Volume per atom among crystals of three elements

Using PBEsol in VASP 6.6.1, we calculate the volume per atom of 10 crystals of three elements one by one until we find a volume per atom of 22.7 Å³ within 0.7 Å³. For each candidate we already have the mean atomic mass, which is shown here.

```
candidate  structure  mean atomic mass (u)
CoAg2Sn2       P-6m2                102.42
CdPdF6           R-3                 41.60
Ba2ZrTe4      I4/mmm                125.18
ZnHgS2        Pmn2_1                 82.52
Zr3TiS8         Pmm2                 48.17
KAgBr2        P4/mmm                 76.69
CdCo3O4        Pm-3m                 44.15
Al5Ni4Cu        P4/m                 43.32
WTeO6           Pmm2                 50.93
TeH2O3            P1                 29.60
```

Previous results for crystals of three elements indicate that the volume per atom is mostly larger when the mean atomic mass is higher. That helps us choose among the candidates.

The first candidate is CdCo3O4, and its volume per atom comes out as 10.3 Å³. The result is below target, so ZnHgS2, with a higher mean atomic mass of 82.52 u, is next. It gives 22.1 Å³. We have found the crystal we were looking for, after two runs.